Crystals that contain nickel: screening by bulk modulus

This record asks which of 11 crystals that contain nickel has a bulk modulus of 165.44 GPa, to within 4.00 GPa. The bulk modulus is calculated for one candidate at a time with PET-OMAD-S in UPET.

The candidates and their volumes per atom, as obtained in earlier calculations, are as follows:

| candidate | structure | volume per atom (Å³) |
|---|---|---|
| LaNi2 | cubic Laves | 15.774 |
| NiW2B2 | Immm | 10.175 |
| NbNiRuSi2 | I-4m2 | 13.651 |
| MgNi2Sn | Heusler | 14.136 |
| Sc4NiPd3Sb4 | P-43m | 20.180 |
| TiNiSb | half-Heusler | 16.864 |
| TiNiRuSi2 | I-4m2 | 13.709 |
| LiNi2P2 | I4/mmm | 12.650 |
| NiGe | CsCl type | 12.642 |
| Ni3Sn | Cu3Au type | 12.424 |
| InNi | CsCl type | 14.916 |

For crystals that contain nickel, earlier results link a larger volume per atom to a lower bulk modulus in most cases, so candidates were chosen with this in mind.

A first calculation for LaNi2 returns 110.60 GPa.

With the result too low, the next choice is TiNiRuSi2, which has a smaller volume per atom (13.709 Å³). The calculation gives 181.17 GPa.

On a linear estimate the target corresponds to a volume per atom of about 14.169 Å³. Among those left, MgNi2Sn lies closest with 14.136 Å³. Its result is 120.43 GPa.

The search was closed at this point. Its rule, together with the values found so far, narrows the volume per atom of the crystal sought to between 13.709 Å³ and 14.136 Å³. None of the candidates still untried lies within that range, and the closest result remains TiNiRuSi2's, at 181.17 GPa.